## Which of the crystals that contain tellurium reaches the wanted effective hole mass

Using the unnamed code with PBE, the workflow calculates the effective hole mass of 15 crystals that contain tellurium one by one until it finds a value of 0.210 mₑ, within 0.010 mₑ. Earlier calculations already provide the minimum direct gap for every candidate, and these values are collected in the following table.

```json
[
  {"candidate": "ZnPbTeSe", "structure": "P3m1", "minimum direct gap (eV)": 0.9},
  {"candidate": "Mg2Cd2TeSe3", "structure": "P3m1", "minimum direct gap (eV)": 0.9},
  {"candidate": "Cd6TeSe2S3", "structure": "P31m", "minimum direct gap (eV)": 0.5},
  {"candidate": "Ca2Zn3Te3Se2", "structure": "R3m", "minimum direct gap (eV)": 0.6},
  {"candidate": "MgBe3Te2S2", "structure": "R3m", "minimum direct gap (eV)": 1.8},
  {"candidate": "ZnBe3TeSe2S", "structure": "Cm", "minimum direct gap (eV)": 1.8},
  {"candidate": "GeSn2Te2Se", "structure": "P3m1", "minimum direct gap (eV)": 0.4},
  {"candidate": "MgSnPb4Te6", "structure": "P-3m1", "minimum direct gap (eV)": 0.6},
  {"candidate": "Ca2YInTe5", "structure": "P2_1", "minimum direct gap (eV)": 0.9},
  {"candidate": "Mg3Te2Se", "structure": "P3m1", "minimum direct gap (eV)": 1.8},
  {"candidate": "La4Te3N2", "structure": "Pnnm", "minimum direct gap (eV)": 0.7},
  {"candidate": "Li2Te", "structure": "antifluorite", "minimum direct gap (eV)": 3.1},
  {"candidate": "Mg2Zn3Te3Se2", "structure": "R3m", "minimum direct gap (eV)": 0.7},
  {"candidate": "Mg2Zn2TeSe3", "structure": "P3m1", "minimum direct gap (eV)": 0.7},
  {"candidate": "Mg3Zn3TeSe3S2", "structure": "P31m", "minimum direct gap (eV)": 1.6}
]
```

Since, among crystals that contain tellurium, the effective hole mass has mostly been larger where the minimum direct gap is larger, the workflow takes this into account when choosing the next candidate.

Starting the search, GeSn2Te2Se is calculated first and gives 0.148 mₑ.

The result falls short of the target, so the search moves to La4Te3N2, whose minimum direct gap of 0.7 eV is larger. It gives 0.726 mₑ.

A straight line through the last two results puts the target at a minimum direct gap of about 0.4 eV. Of the remaining candidates, Cd6TeSe2S3 comes closest with 0.5 eV, and it gives 0.213 mₑ.

With this value the crystal meets the requirement, and no further candidates need to be calculated.